Finding a crystal of a chosen electron affinity among films that contain titanium

Among 8 films that contain titanium, one with an electron affinity of 2.985 eV, within 0.080 eV, is to be found. Candidates are calculated one at a time with PBEsol+U in SIESTA 5.4.2. Structures were relaxed beforehand with PBEsol, not with the method used here. The candidates and their band gap, taken from earlier calculations:

```
candidate        crystal structure    film  band gap (eV)
BaSrTiSnO6(100)                I-4  11.3 Å            2.4
MgTi2O5(001)                  Cmcm   5.0 Å            3.2
TiSiO4(100)                   Cmmm   9.4 Å            1.1
TiGe2O6(001)                    C2  17.3 Å            3.9
TiSnO4(100)                 Pmn2_1   6.2 Å            1.6
HfTiO4(100)                 Pmn2_1   3.9 Å            4.5
ZrTiO4(010)                   P2/c  15.4 Å            3.4
TiO2(001)                 I4_1/amd   7.2 Å            1.8
```

Among films that contain titanium, a larger band gap has mostly gone with a smaller electron affinity in earlier results. The choice is guided by this.

TiSiO4(100) is calculated first. Its electron affinity comes out as 6.471 eV. The value lies above the target. A larger band gap is therefore sought, and HfTiO4(100), at 4.5 eV, gives 2.982 eV. The target of 2.985 eV is met by this crystal. The search is complete after two runs.